Biaxial strain in the (001) plane and the volume per atom of BaSrCa2Ti4O12 (I4/mmm)

Target: a volume per atom of 12.505 Å³ (within 0.030 Å³) for BaSrCa2Ti4O12 (I4/mmm). The biaxial strain in the (001) plane is varied and each setting is calculated with PBE in the unnamed code. Calculations are available only at 0, +1, +2 and +3 %.

First run: 0 %, giving 12.150 Å³. The value so far is too low. Since stretching a crystal usually gives it more volume, the next run uses +1 %, which gives 12.319 Å³. Drawing a straight line through the last two runs puts the target near +2.1 %. The closest available setting is +2 %, which gives 12.493 Å³. This satisfies the tolerance. No more settings are tried.